The target was a Debye temperature of 264 K, within 10 K, and the candidates were 11 crystals of space group Pm-3m. I calculated them one at a time with PET-OMAD-S in UPET.

For each candidate, the mean nearest-neighbour distance from earlier calculations is shown in the table.

| candidate | mean nearest-neighbour distance (Å) |
|---|---|
| Sc3SnB | 2.4913 |
| Sc3InC | 2.4376 |
| Li4I3Br | 2.8981 |
| Ca3MgS4 | 2.7690 |
| Pb4Se3S | 3.0287 |
| Sc3GaC | 2.3995 |
| Sc3AlC | 2.4186 |
| Ba4S3O | 3.0972 |
| Cs3KF4 | 2.9167 |
| Sc3TlC | 2.4356 |
| Sn4As3P | 2.8316 |

I relied on a trend seen in earlier results for crystals of space group Pm-3m: a larger mean nearest-neighbour distance mostly came with a lower Debye temperature.

I started with Sc3InC, which gave 512 K. Since the value was too high, I went for Sn4As3P, with a larger mean nearest-neighbour distance of 2.8316 Å. It came out at 262 K. The result was within the tolerance, so the search among the crystals ended here after two runs.